The pressure at which the lattice parameter c of Ga8SeS7 (P3m1) reaches 30.0960 Å, within 0.0500 Å, is sought. It is determined by calculations with PBE+D3(BJ) in GPAW 26.7.0. Only the settings 0, 0.5, 1 and 2 GPa can be used for runs.

The search is begun at 0.5 GPa, where 30.7319 Å is found. Because pressure usually shortens the lattice parameters, a value that is too high indicates on which side the search should continue. Accordingly, 2 GPa is tried next, and 30.1090 Å is obtained. With this result inside the tolerance, the search is complete after two runs.